The band gap of films that contain vanadium and a search for a target value

Among 8 films that contain vanadium, I look for one with a band gap of 1.499 eV, allowing 0.100 eV either way. Each candidate is calculated separately with r2SCAN+rVV10 in the unnamed plane-wave code. The table shows the mean nearest-neighbour distance of the candidates, taken from earlier calculations.

| candidate | crystal structure | film | mean nearest-neighbour distance (Å) |
|---|---|---|---|
| V8N(100) | P4_2/mnm | 17.2 Å | 2.195 |
| MgVO3(010) | Cmcm | 15.2 Å | 1.816 |
| TaVO5(010) | P2_1/m | 3.7 Å | 1.751 |
| VCoCu(010) | Imm2 | 3.5 Å | 2.335 |
| LuVO4(110) | I4_1/amd | 5.0 Å | 1.786 |
| BiVO4(100) | P4/nbm | 5.6 Å | 1.799 |
| YVO4(101) | I4_1/a | 4.6 Å | 1.786 |
| NbVO5(010) | Cm | 7.4 Å | 1.728 |

Earlier results for films that contain vanadium show that those with a larger mean nearest-neighbour distance mostly have a smaller band gap. I use this to guide my choice.

I begin the search with TaVO5(010) and obtain a band gap of 2.242 eV. Since the value is too high, I choose a crystal with a larger mean nearest-neighbour distance, namely MgVO3(010) at 1.816 Å. Its result is 1.459 eV. So this is the crystal the search was after, and I stop here.